# Searching crystals of space group R3m that contain nitrogen for the desired mean nearest-neighbour distance

The aim here is to find which of 9 crystals of space group R3m that contain nitrogen has a mean nearest-neighbour distance of 1.8680 Å within 0.0200 Å, calculating the mean nearest-neighbour distance with PBE in Quantum ESPRESSO for one candidate at a time. Each candidate's mean atomic mass, available before the search, appears in the table below.

```
candidate,mean atomic mass (u)
AlInSbN,69.39
CdSiN2,42.13
Al2GaB2N5,21.53
ScAl2In2N5,39.86
Ti3Nb2C2N3,39.55
InBSbN,65.35
AlIn3Sb3N,93.84
Ga4AsP2N,53.72
Hf3V2CN4,70.54
```

For crystals of space group R3m that contain nitrogen, previous results indicate that the mean nearest-neighbour distance is mostly larger when the mean atomic mass is higher, and the search made use of this.

Starting with Hf3V2CN4, the calculation yields 2.1827 Å. Being too high, the result leads to Ti3Nb2C2N3, a candidate with a lower mean atomic mass of 39.55 u. Its calculation gives 2.1662 Å. The value is too high, which points to a crystal with a lower mean atomic mass, and Al2GaB2N5, whose mean atomic mass is 21.53 u, yields 1.7136 Å. No untried candidate lies in the range where the search now points. The results so far, read together with the guiding rule, indicate a mean atomic mass between 21.53 u and 39.55 u for the wanted crystal, and every candidate not yet computed lies outside it. The search therefore concludes here, with Al2GaB2N5 at 1.7136 Å as the closest result.